Search over thickness of a film with (11-20) faces for a target mean nearest-neighbour distance in TaSiC2 (P3m1)

For TaSiC2 (P3m1), the thickness of a film with (11-20) faces is adjusted until the mean nearest-neighbour distance comes to 1.916 Å, within 0.001 Å. The mean nearest-neighbour distance is calculated with PBE in VASP 6.6.1. Runs are available only at 4.8, 6.4, 8 and 9.7 Å.

Run one is at 6.4 Å and gives 1.897 Å. This is below the target. A second run at 8 Å is needed to see the trend. It gives 1.916 Å. This value lies close enough to the target of 1.916 Å. The search is complete.